Films that contain indium: screening by electron affinity

Target electron affinity: 3.62 eV, within 0.08 eV. Candidates: 13 films that contain indium. Calculated one by one, r2SCAN+rVV10, VASP. Note on geometry. Relaxed earlier with r2SCAN, a different method. Below is the band gap for every candidate, taken from earlier calculations.

```
candidate       crystal structure    film  band gap (eV)
Sc4InN5(010)                 Immm   9.0 Å           1.12
GaIn2Sb3(010)                Imm2  13.5 Å           0.50
AlInAsP(100)               Pmn2_1   4.1 Å           2.19
GaInAsN(11-20)               P3m1   7.5 Å           0.81
KInS2(11-20)                 R-3m   7.8 Å           2.92
GaInS3(100)                  C2/m   8.0 Å           1.95
InAs(10-10)              wurtzite   3.7 Å           1.69
InTlTe2(101)               I4/mcm  10.9 Å           1.11
Ga2InSb3(100)               I-4m2   8.8 Å           0.69
YScInN3(010)                 Imm2   4.7 Å           1.72
AlInAs2(11-20)                R3m   8.4 Å           1.53
In2AsP(11-20)                P3m1   4.2 Å           2.16
InAlSb2(11-20)                R3m  11.2 Å           0.83
```

Earlier results on films that contain indium: as the band gap rises, the electron affinity mostly falls. A larger band gap usually means a smaller electron affinity. This guides which candidate to try. First calculation, Ga2InSb3(100): 4.02 eV. Too high. Next comes InTlTe2(101), whose band gap is larger at 1.11 eV. Its result is 3.98 eV. Over target, so larger band gap next. Candidate AlInAs2(11-20), band gap 1.53 eV. Result: 3.93 eV. The value is too high. With a larger band gap of 1.72 eV, YScInN3(010) is next and gives 2.23 eV. Linear estimate for band gap: 1.56 eV. InAs(10-10) is closest among those left, with 1.69 eV. Value 3.59 eV. This is the one. We stop here.